### Search for a target defect formation energy among magnesium vacancies

We sought the crystal among 10 magnesium vacancies whose defect formation energy is 7.8 eV, within 0.3 eV. The defect formation energy was calculated for one candidate at a time with r2SCAN in VASP.

Earlier calculations provide the outward shift of the neighbours for every candidate. These values are given in the following table.

```
candidate  crystal structure                                      defect  mean outward shift of neighbours (Å)
MgZnO2              I4_1/amd                Mg vacancy, cell of 31 atoms                                  0.14
CaMg3H8                 Immm  Mg vacancy (site 2 of 2), cell of 23 atoms                                 −0.12
MgCdS2                  P3m1                Mg vacancy, cell of 35 atoms                                  0.07
LaMgNi4                F-43m                Mg vacancy, cell of 23 atoms                                  0.02
Mg4HfTiO8             P222_1  Mg vacancy (site 2 of 3), cell of 27 atoms                                  0.16
MgSe2O5                 Pbcn                Mg vacancy, cell of 31 atoms                                  0.16
MgCuP                   Pnma                Mg vacancy, cell of 23 atoms                                  0.00
MgZn2O3                I-4m2                Mg vacancy, cell of 29 atoms                                  0.21
Mg3Zn5S8                  Pm  Mg vacancy (site 3 of 3), cell of 31 atoms                                  0.06
MgTi2O4               spinel                Mg vacancy, cell of 27 atoms                                  0.12
```

In earlier results for magnesium vacancies, crystals whose outward shift of the neighbours is larger mostly have a higher defect formation energy. We rely on this trend when selecting candidates.

1. The first candidate was the Mg vacancy in LaMgNi4, with a defect formation energy of 0.4 eV.
2. To raise the result, the next candidate needed a larger outward shift of the neighbours. The Mg vacancy in MgZn2O3, with 0.21 Å, gave 8.8 eV.
3. To lower the result, the next candidate needed a smaller outward shift of the neighbours. The Mg vacancy in Mg4HfTiO8, with 0.16 Å, gave 9.3 eV.
4. The result for the Mg vacancy in Mg4HfTiO8 moved away from the target, against the rule of thumb. So the outward shift of the neighbours is not all that counts. Since the value was above the target, we chose a crystal with a smaller outward shift of the neighbours. The choice was the Mg vacancy in MgZnO2, at 0.14 Å, which gave 7.8 eV.

It is therefore the crystal that was looked for. The search required four runs.